## Finding the right minimum direct gap among crystals of space group I4/mcm

The goal was to find, among 13 crystals of space group I4/mcm, a crystal with a minimum direct gap of 5.00 eV, give or take 0.20 eV. Candidates were calculated one by one with HSE06@PBE in GPAW. The atomic positions and cells came from an earlier relaxation with r2SCAN.

Before the search, the mean atomic mass was on hand for all candidates:

| candidate | mean atomic mass (u) |
|---|---|
| Tl3SeO4F | 86 |
| HgPbSe2 | 141 |
| YTlTe2 | 137 |
| K3SeO4F | 31 |
| GaTlTe2 | 132 |
| KSn2Cl5 | 57 |
| KSn2Br5 | 85 |
| KIF4 | 40 |
| InTlS2 | 96 |
| KGe2Br5 | 73 |
| InTlTe2 | 144 |
| KBrF4 | 32 |
| Cs3ZnBr5 | 96 |

The choice of candidates drew on a pattern seen earlier in crystals of space group I4/mcm: where the mean atomic mass was higher, the minimum direct gap was mostly smaller. The calculation for K3SeO4F, the first candidate, gave 6.28 eV. Too high, and the search moved to a higher mean atomic mass, choosing KSn2Cl5 (57 u), which gave 3.89 eV. The last two points, on a straight line, placed the target at a mean atomic mass of about 45 u. Among those left, KIF4 with 40 u came closest. Its result was 4.45 eV. Too low, and the search moved to a lower mean atomic mass, choosing KBrF4 (32 u), which gave 5.05 eV. This crystal met the target, and the search ended there.